Choosing the strain along [11-20] under uniaxial stress that gives CaTi4S8 (R-3m) a target uniaxial stress

In this exercise we ask at which strain along [11-20] under uniaxial stress the uniaxial stress of CaTi4S8 (R-3m) reaches 1.0 GPa, within 0.2 GPa. We answer it with PET-OMat-S calculations in UPET. Only the settings -2, -1, +1 and +2 % are open to us, so we work with these.

As a starting point we take −1 %, which gives −1.1 GPa. The value so far is too low. Since more stretching needs more tensile stress, the next setting should be +1 %. It gives 1.0 GPa. The result falls within the tolerance, so the search is finished after two runs.